The task is to set the strain along [110] under uniaxial stress so that the mean nearest-neighbour distance of PbTiO3 (P4mm) is 2.0125 Å, give or take 0.0007 Å. We use PBEsol calculations in VASP. The runs are limited to 0, +0.8, +1.6 and +2.4 %.

We begin with a run at 0 %. It gives 1.9992 Å. The value so far is too low. We know that stretching a crystal usually moves its atoms apart. So the next run used +0.8 %. It gave 2.0042 Å. From the last two runs, a straight line puts the target near +2.13 %. We use +2.4 %, which is nearest. This gives 2.0129 Å. This is within the tolerance, and the search is finished.